# Which biaxial strain in the (001) plane gives ZrSiS (P4/nmm) the wanted in-plane stress

The question is at which biaxial strain in the (001) plane the in-plane stress of ZrSiS (P4/nmm) reaches 3.16 GPa, within 0.70 GPa. I answered it with PBEsol calculations in Quantum ESPRESSO 7.5. The setup allows runs at -2.4, -1.2, +1.2 and +2.4 % and at no other settings.

The first run, at -2.4 %, gives -7.36 GPa. The value so far is too low. Since more stretching needs more tensile stress, the next run was -1.2 %, which gave -3.82 GPa. The linear estimate from the last two runs is about +1.2 %. The closest setting available is +1.2 %, giving 3.57 GPa. This meets the target of 3.16 GPa within the tolerance, and the search stops after three runs.